### Finding the strain along [001] under uniaxial stress that gives FeCo3 (Cmmm) a chosen volume per atom

For FeCo3 (Cmmm), the volume per atom depends on the strain along [001] under uniaxial stress. The search seeks a volume per atom of 10.774 Å³, within 0.005 Å³. The calculations use GPAW with PBEsol. The possible settings are 0, +0.75, +1.5 and +2.25 %. Values between them were not calculated.

A first calculation at 0 % yields 10.713 Å³. So far the value was too low. The search moved to +0.75 % because stretching a crystal usually gives it more volume. This run gave 10.745 Å³. A linear estimate from the last two runs puts the target near +1.43 %. The closest setting is +1.5 %, which gives 10.775 Å³. The value is within the tolerance of the target, so the search stopped.